### Selection of a crystal by density from crystals of space group P4/mmm that contain copper

Target: a density of 9.591 g/cm³, within 0.100 g/cm³, among 10 crystals of space group P4/mmm that contain copper. Each candidate is calculated in turn with r2SCAN+rVV10 in the unnamed code. Known values of the mean atomic mass for the candidates:

| candidate | mean atomic mass (u) |
|---|---|
| InNi2Cu | 74 |
| Al3NiCu2 | 44 |
| Al3Cu2Ag | 53 |
| AlNi2Cu | 52 |
| In2Cu | 98 |
| Al2CoCu | 44 |
| CuW | 124 |
| Ti2CuW | 86 |
| AlNiCu2 | 53 |
| AlCuRh2 | 74 |

The choice is guided by earlier results for crystals of space group P4/mmm that contain copper: where the mean atomic mass is higher, the density is mostly higher as well. First, AlNi2Cu is calculated: 7.772 g/cm³. The result is too low. Next is InNi2Cu, whose mean atomic mass is higher (74 u), giving 9.629 g/cm³. This is within tolerance of the target, 9.591 g/cm³, so this crystal is the one sought. The search took two runs.